Among 9 crystals of space group I4/mmm, we calculate the Fermi velocity of one candidate at a time with TPSS in VASP 6.6.1, looking for one within 0.200 ×10⁵ m/s of 2.743 ×10⁵ m/s. For the geometry, an earlier relaxation with PBE was used. To guide the search, the mean atomic mass of each candidate is listed below:

```
candidate,mean atomic mass (u)
Al2Mo,49.97
In,114.82
WN,98.92
Ag2Pt,136.94
TaAl2Cu,74.61
Au2Pt,196.34
Cu2Pt,107.39
Ni2Pt,104.16
LuAg2,130.24
```

The choice is guided by a pattern seen earlier in crystals of space group I4/mmm. Those whose mean atomic mass is higher mostly have a higher Fermi velocity. The search begins with LuAg2, giving 6.620 ×10⁵ m/s. That is too high, so the next pick has a lower mean atomic mass: WN, at 98.92 u. It gives 3.627 ×10⁵ m/s. The result is above the target, so we turn to a crystal with a lower mean atomic mass, namely TaAl2Cu (74.61 u), which gives 2.782 ×10⁵ m/s. With this result, the search is over: this is the crystal we wanted, found after three runs.